**Crystals of space group Imm2 screened for a target density**

This memo describes a search among 9 crystals of space group Imm2 for a crystal whose density is 12.05 g/cm³, within 0.30 g/cm³. Each candidate is calculated in turn with WC in SIESTA 5.4.2. Each candidate's mean atomic mass is already available and is shown in the table below.

```
candidate    mean atomic mass (u)
AlIn2SbAs2                  88.04
CoAg3                       95.64
LaLuAl2O6                   46.38
GeSb2Te2Se2                104.18
Ta2GeSe                    128.38
Hf2TaC                     137.49
Al3Co                       34.97
Al3SbAs2                    58.76
In5As3P2                    86.08
```

The selection is guided by a trend seen in earlier results for crystals of space group Imm2: a higher mean atomic mass mostly comes with a higher density.

The first candidate is Hf2TaC, and its density comes out at 14.07 g/cm³.

Since the value is too high, the next choice is Ta2GeSe, with a lower mean atomic mass of 128.38 u. The result is 12.19 g/cm³.

This crystal meets the requirement, and the search ends here.